The biaxial strain in the (0001) plane at which the mean nearest-neighbour distance of InGaZnO4 (R3m) reaches 1.9893 Å, within 0.0004 Å, is determined from PBEsol calculations performed with VASP. No settings other than -1, 0, +1 and +2 % were available for the calculations.

The first run, at 0 %, gives 1.9849 Å. The value obtained so far was too low. Since stretching a crystal usually moves its atoms apart, the search was moved to +2 %, where 1.9901 Å was obtained. A setting between 0 % and +2 %, where the target is bracketed, is tried next: at +1 %, 1.9891 Å is obtained. The target of 1.9893 Å is thus met within the tolerance, and no further runs were required. The setting corresponding to exactly 1.9893 Å is estimated by interpolation at roughly +1.20 %.